For Ga3Co (P4_2/mnm), the thickness of a film with (100) faces giving a density of states near the Fermi level of 0.80 states/eV per atom within 0.01 states/eV per atom is sought by calculation (LDA, CP2K). Structures: relaxed with PBE before these calculations. Runs can be set up at 6.3, 9.4, 12.5 and 15.7 Å. Intermediate settings are not possible.

The first calculation, at 12.5 Å, yields 0.55 states/eV per atom. Below target. To find the direction, a second run at 9.4 Å: 0.57 states/eV per atom. Right direction, too short a step. Run at 6.3 Å: 0.81 states/eV per atom. That meets the target 0.80 states/eV per atom within tolerance. Search stopped after three runs.